Choosing the strain along [1-100] under uniaxial stress for a set density in SiC (P3m1)

This search looks for the strain along [1-100] under uniaxial stress that gives SiC (P3m1) a density of 3.293 g/cm³ ± 0.005 g/cm³. The runs are made with HSE06 in VASP 6.6.1. Runs are possible only at -2, -1, 0, +1 and +2 %.

The search begins at 0 %, which gives 3.244 g/cm³.

So far the value is too low. It is known that stretching a crystal usually lowers its density. This points to -2 % as the next setting. The result is 3.290 g/cm³.

This matches the target of 3.293 g/cm³ within the tolerance. The search stops here.